We search 9 films that contain lanthanum for one with a surface energy of 3.004 J/m². A deviation of up to 0.020 J/m² is accepted. Each candidate is calculated in turn with PET-MAD-S 1.6 in UPET.

For each candidate, earlier calculations provide the mean nearest-neighbour distance. The table collects these values.

```
candidate,crystal structure,film,mean nearest-neighbour distance (Å)
La2Sb(100),I4/mmm,4.6 Å,3.188
LaAl4(100),I4/mmm,8.7 Å,2.755
LaB12(001),Fm-3m,11.4 Å,1.777
LaAlSi2(11-20),P-3m1,6.2 Å,2.610
LaNbO4(001),I4_1/a,8.8 Å,1.954
LaVN2F2(110),Imma,10.7 Å,1.875
La2Se2S(11-20),P-6m2,9.3 Å,2.817
LaMgHg2(110),Heusler,5.3 Å,3.144
La2BiTe(001),I4_1/amd,9.7 Å,3.216
```

Among films that contain lanthanum, a larger mean nearest-neighbour distance mostly goes with a lower surface energy. Earlier results show this. We use it to choose the next candidate.

First, La2Se2S(11-20) is calculated. Its surface energy is 0.591 J/m². The result is too low. The search moves to a smaller mean nearest-neighbour distance. The next candidate is LaB12(001), at 1.777 Å. It yields 3.000 J/m². The value meets the target of 3.004 J/m². The search ends with this crystal.